### The bulk modulus of crystals of the CsCl type and the search for a prescribed value

Among 9 crystals of the CsCl type, a crystal is sought whose bulk modulus is 111.3 GPa, to within 7.0 GPa. For this purpose the bulk modulus is calculated candidate by candidate with PBEsol using VASP. The table below lists the mean nearest-neighbour distance of the candidates, as obtained in earlier calculations.

| candidate | mean nearest-neighbour distance (Å) |
|---|---|
| InRu | 2.761 |
| GaIr | 2.617 |
| NbCo | 2.642 |
| MnZn | 2.547 |
| LuHg | 3.112 |
| GdIn | 3.243 |
| TaMo | 2.768 |
| VMn | 2.457 |
| ZrPt | 2.870 |

Among crystals of the CsCl type, earlier results indicate that the bulk modulus is mostly lower where the mean nearest-neighbour distance is larger. The candidates are selected with this in mind.

For the first candidate, NbCo, the calculation gives 207.0 GPa. To lower the result, a crystal with a larger mean nearest-neighbour distance is required, and ZrPt, with 2.870 Å, is selected. It gives 184.3 GPa. Since the value exceeds the target, a candidate with a larger mean nearest-neighbour distance is chosen, namely LuHg (3.112 Å). The calculation yields 81.8 GPa. After three runs, the search was ended without a match. On the basis of the results obtained and the rule that guided the search, the wanted crystal would be expected to have a mean nearest-neighbour distance between 2.870 Å and 3.112 Å, but none of the untried candidates falls in that interval. The closest result was obtained for LuHg, with 81.8 GPa.